Screening crystals that contain bismuth for a target formation energy

We look for a crystal among 9 crystals that contain bismuth whose formation energy is -0.740 eV/atom, to within 0.080 eV/atom. Each candidate is calculated in turn, using PBEsol in VASP 6.6.1. Each candidate's mean atomic mass is already known. The table below shows these values.

```
candidate            mean atomic mass (u)
InTlBi2 (P4/mmm)                      184
InBiOF5 (C2/m)                         54
CoRuBi2O6 (C2/m)                       67
Ba3Na3BiP2 (P-6)                       84
NdCu2BiSe2O2 (P4mm)                    84
AlCoBi2O6 (R3)                         60
AlGa4Bi5 (I-4)                        135
AlBiO3 (R-3)                           57
Li2AuBi (F-43m)                       105
```

Among crystals that contain bismuth, a higher mean atomic mass mostly goes with a higher formation energy. The search uses this rule to choose the next candidate.

The calculation for CoRuBi2O6 comes first. It yields -0.992 eV/atom. Too low, so we move to a higher mean atomic mass. The candidate is Ba3Na3BiP2, at 84 u. The calculation yields -0.757 eV/atom. This matches the target of -0.740 eV/atom within the tolerance. It is the crystal that was sought.